### Setting the pressure so that ZrMoN2 (P-6m2) has the required Fermi velocity

Find the pressure that brings the Fermi velocity of ZrMoN2 (P-6m2) to 2.68 ×10⁵ m/s within 0.01 ×10⁵ m/s. Calculations use PBEsol in Quantum ESPRESSO. Restrict the search to 0, 2.5, 5, 7.5 and 10 GPa, since these are the only settings at which runs can be carried out.

Starting at 0 GPa, the calculation gives 2.65 ×10⁵ m/s.

Since the first run was already at an end of the range and came out too low, all remaining settings lie on one side. 2.5 GPa is next and gives 2.68 ×10⁵ m/s. This is within the tolerance of the target, so the search ends here.